How to set the biaxial strain in the (010) plane so that VW3 (Cmmm) reaches a chosen minimum optical phonon frequency

At what biaxial strain in the (010) plane does VW3 (Cmmm) reach a minimum optical phonon frequency of 99 cm⁻¹, to within 1 cm⁻¹? Calculations with r2SCAN in GPAW 26.7.0 can settle this. Only the following settings are available for the runs: 0, +0.8, +1.6 and +2.4 %.

The first run, at +0.8 %, gives 94 cm⁻¹. This falls short of the target. To find out which way to move, the next run is at +2.4 %, and it comes out at 86 cm⁻¹. A linear estimate from the last two runs says about -0.20 %. So the next run is at 0 %, the nearest available, giving 99 cm⁻¹. So 0 % does it, with 99 cm⁻¹. That took three runs in total.

Below is a summary of every calculation mentioned above, listed in the order it was done.

```
strain (%)  min. optical phonon at Γ (cm⁻¹)
0.8                                      94
2.4                                      86
0                                        99
```